To determine the biaxial strain in its plane at which SnSe2 (single layer) attains a maximum zone-centre phonon frequency without LO shift of 212.5 cm⁻¹, within 1.0 cm⁻¹, a series of MACE-MPA-0 calculations was carried out in MACE. Calculations are available only at -1.5, 0, +1.5 and +3 %, so the search is confined to these settings.

Starting at 0 %, the calculation gives 220.4 cm⁻¹. The result lies above the target. To find out which way to go, a further run at -1.5 % was performed, which gives 227.6 cm⁻¹. Drawing a straight line through the last two points suggests a setting of about +1.6 %. The calculation at +1.5 %, the nearest possible value, gives 213.1 cm⁻¹. That result falls within the tolerance, which brought the search to an end.

A summary of every run described above, listed in chronological order, is provided in the table below.

| strain (%) | max. phonon at Γ, no LO shift (cm⁻¹) |
|---|---|
| 0 | 220.4 |
| -1.5 | 227.6 |
| 1.5 | 213.1 |